The question here is what thickness of a film with (111) faces brings the density of states near the Fermi level of Ni (fcc) to 1.728 states/eV per atom, within 0.002 states/eV per atom. Runs with PBEsol in VASP are used to find it. Within this data set, results can only be looked up at 6, 10, 14 and 18 Å.

The search starts at 10 Å, where the result is 1.761 states/eV per atom. The value is above the target, and a single run does not show the direction to take. A second run at 14 Å gives 1.733 states/eV per atom. The last step went the right way but not far enough, so the next run is at 18 Å, further on. It gives 1.727 states/eV per atom. That lies close enough to the target of 1.728 states/eV per atom, so no further runs are needed.